**Finding the pressure for a target volume per atom in Pd (fcc)**

Target: a volume per atom of 15.49 Å³ ± 0.03 Å³ for Pd (fcc), by adjusting the pressure. Calculations: GFN1-xTB, tblite 0.8.0. The calculations can be run at 0, 1.5, 3 and 6 GPa and at no other settings.

A first run at 0 GPa yields 15.81 Å³.

Pressure lowers the volume per atom. With the value so far too high, the search continues at 3 GPa, which yields 15.51 Å³.

The run at 3 GPa gives 15.51 Å³, which meets the target of 15.49 Å³. In total this needed two runs.